For SiGeN2O (Cm), the biaxial strain in the (001) plane is changed until the volume per atom comes to 13.27 Å³, within 0.03 Å³. Method: PBEsol. Program: VASP. Runs are available only at -1, 0, +1 and +2 %.

First run: +1 %, giving 13.04 Å³. Current value: too low. It is known that stretching a crystal usually gives it more volume. That points to +2 %, which gives 13.26 Å³. This is within the tolerance. The search ends.